Selecting a crystal from crystals that contain nitrogen by its minimum direct gap

Which of 12 crystals that contain nitrogen has a minimum direct gap of 2.0 eV, to within 0.2 eV? To answer this, the minimum direct gap is calculated candidate by candidate with PBE0, using VASP. Before these calculations, the crystal structures had been relaxed with r2SCAN. Already available for every candidate is the mean atomic mass, listed in the following table.

\begin{tabular}{lr}
\hline
candidate & mean atomic mass (u) \\
\hline
ScAlGa2N4 (Pm) & 33 \\
GaAlN2 (Pca2\_1) & 31 \\
AlIn5N6 (P31m) & 57 \\
ScAl3N4 (Cm) & 23 \\
YScC3N6 (Cm) & 23 \\
Sc3Al2InN6 (C2) & 32 \\
GaIn3N4 (R-3m) & 59 \\
GaB2PN2 (P3m1) & 25 \\
YSc2AlN4 (Cm) & 33 \\
Na3V6N11 (P4bm) & 26 \\
InN (wurtzite) & 64 \\
In5As4N (I-4m2) & 89 \\
\hline
\end{tabular}

In earlier results for crystals that contain nitrogen, those with a higher mean atomic mass have mostly shown a smaller minimum direct gap, and the selection of candidates relies on this.

We begin with GaAlN2, and the calculation gives 5.1 eV. Since the result lies above the target, we turn to a crystal with a higher mean atomic mass, namely InN at 64 u. It gives 1.3 eV. To raise the value toward the target, a crystal with a lower mean atomic mass is chosen next: AlIn5N6, at 57 u, which gives 2.0 eV. With this value inside the tolerance, the crystal sought has been found, and the search ends after three runs.